### Tuning the Poisson's ratio of WS2 (P6_3/mmc) by share of S replaced by Te

At which share of S replaced by Te does the Poisson's ratio of WS2 (P6_3/mmc) come to 0.1820, within 0.0010? The question is addressed by calculations with r2SCAN+rVV10, carried out in the unnamed plane-wave code. Runs can be carried out at 0, 37.5, 62.5, 75 and 100 %, and at no other settings.

At 37.5 %, the initial calculation yields 0.2106. Too high a value after one run leaves the direction open, so 75 % is tried next and gives 0.1915.

A linear estimate based on the last two results gives about 94 %. At 100 %, the nearest available setting, the value is 0.1821. Since the target of 0.1820 is met within the tolerance, the search stops here.

In order of execution, the runs are summarized in the table below.

```
share replaced (%),Poisson's ratio
37.5,0.2106
75,0.1915
100,0.1821
```